The task is to find which of 10 crystals of three elements has a maximum zone-centre phonon frequency without LO shift of 410.6 cm⁻¹, within 20.0 cm⁻¹. The maximum zone-centre phonon frequency without LO shift is calculated one candidate at a time with PET-OMAD-S in UPET.

The table below lists the mean nearest-neighbour distance for each candidate, as known from earlier calculations.

| candidate | structure | mean nearest-neighbour distance (Å) |
|---|---|---|
| InAgSn | P3m1 | 2.87 |
| VAlC2 | P3m1 | 1.97 |
| HgZnTe2 | P3m1 | 2.68 |
| Ba2HfSe4 | I4/mmm | 2.76 |
| Y3Sc4N7 | C2/m | 2.27 |
| ZrHf2N2 | R-3m | 2.24 |
| TiNbSi4 | Amm2 | 2.50 |
| TiCu2Pt | Heusler | 2.58 |
| ZrHfSe4 | P-4m2 | 2.65 |
| CaCuP | P6_3/mmc | 2.54 |

The choice is guided by earlier results for crystals of three elements: in those, a larger mean nearest-neighbour distance mostly came with a lower maximum zone-centre phonon frequency without LO shift.

For the first run I took VAlC2, and the result is 729.0 cm⁻¹.

The result is above the target. I therefore moved to a crystal with a larger mean nearest-neighbour distance, namely TiNbSi4 (2.50 Å), which gives 452.4 cm⁻¹.

A straight line through the last two results puts the target at a mean nearest-neighbour distance of about 2.58 Å. Of the crystals left, TiCu2Pt comes nearest (2.58 Å), and it gives 245.5 cm⁻¹.

The last two results, joined by a straight line, reach the target at a mean nearest-neighbour distance near 2.52 Å. CaCuP is the nearest remaining candidate, at 2.54 Å, and comes out at 301.2 cm⁻¹.

So the search ends here with no hit. It is worth seeing how that conclusion is reached. The results and the guiding rule together say the wanted crystal should have a mean nearest-neighbour distance between 2.50 Å and 2.54 Å, and when I checked the candidates we had not run yet, none of them fell between those values. The closest result was TiNbSi4's, at 452.4 cm⁻¹.